To find which of 10 crystals of space group P-3m1 reaches a longitudinal speed of sound of 6.2 km/s within 0.1 km/s, we ran PET-MAD-S 1.6 calculations in UPET 0.3.1, one candidate at a time. Values of mean nearest-neighbour distance for all candidates were available from earlier calculations:

| candidate | mean nearest-neighbour distance (Å) |
|---|---|
| ZrHfVN3 | 2.185 |
| ZrNbN2 | 2.244 |
| TaNb2C3 | 2.236 |
| Nb4Al2CN | 2.347 |
| Ta3WC2 | 2.166 |
| Mg2CdAg3 | 2.847 |
| Lu2ScAl9 | 2.915 |
| YIn2N3 | 2.357 |
| Ti2NbN3 | 2.129 |
| InAuSn2 | 2.884 |

We used a trend from earlier results for crystals of space group P-3m1: those with a larger mean nearest-neighbour distance mostly have a lower longitudinal speed of sound. First calculated was Mg2CdAg3, with a longitudinal speed of sound of 3.8 km/s. Since the result was too low, we chose YIn2N3, with a smaller mean nearest-neighbour distance (2.357 Å). Its result was 6.2 km/s. This crystal met 6.2 km/s, which ended the search after two runs.